To find the pressure that brings the lattice parameter c of Ag2Au3Pt4Sn3 (P-3m1) to 11.21 Å (within 0.02 Å), I ran a series of PBEsol calculations in VASP. I can only run the calculations at 0, 3, 6 and 9 GPa, so the answer has to come from one of those settings.

I started at 3 GPa and got 11.34 Å. At this point the value is too high. Since pressure usually shortens the lattice parameters, I moved to 9 GPa, which gave 11.18 Å. The target lies between the results at 3 GPa and 9 GPa, so I tried 6 GPa, which is in between. It gives 11.26 Å. Between the neighbouring settings 6 GPa and 9 GPa, the result crosses 11.21 Å, yet both miss the tolerance. The best I have is 9 GPa, at 11.18 Å. If you draw a straight line between the two, it reaches 11.21 Å at about 7.9 GPa.